## Choosing the pressure for Si6GeC5 (Cm) to reach a set lattice parameter c

We want to find the pressure at which Si6GeC5 (Cm) has a lattice parameter c of 5.570 Å, allowing a tolerance of 0.007 Å. The calculations use PBE in GPAW. We were able to run the calculations at 0, 4, 8 and 12 GPa, and at no other settings.

We begin at 0 GPa, which yields 5.665 Å. With the value too high, the choice of the next setting follows from the fact that pressure usually shortens the lattice parameters. Accordingly, 4 GPa is tried next, and it yields 5.626 Å. From a straight line through the latest two values, the target falls at roughly 9.7 GPa. Running the nearest setting, 8 GPa, gives 5.589 Å. The direction was right and the step too short. A run further on, at 12 GPa, gives 5.556 Å. No setting among those available is within the tolerance. The results for the neighbouring settings 8 GPa and 12 GPa enclose the target of 5.570 Å, and the nearer one is 12 GPa with 5.556 Å. If the result varies linearly between them, the target corresponds to about 10.3 GPa.